## How to set the strain along [0001] under uniaxial stress so that GaInSeS (P-6m2) reaches a chosen density

We want the strain along [0001] under uniaxial stress at which GaInSeS (P-6m2) has a density of 5.16 g/cm³, give or take 0.01 g/cm³. The runs below use LDA in GPAW. The choice is limited to -3, -2, -1 and 0 %, so any answer has to be one of those.

Starting at 0 %, the run gives 5.08 g/cm³. At this point the result is too low. The physics helps here: stretching a crystal usually lowers its density. So -1 % is the sensible next step, and it returns 5.12 g/cm³. A straight line through the last two runs reaches the target at about -2.0 %. The nearest available setting is -2 %, which gives 5.16 g/cm³. That is within the tolerance, so the search stops here.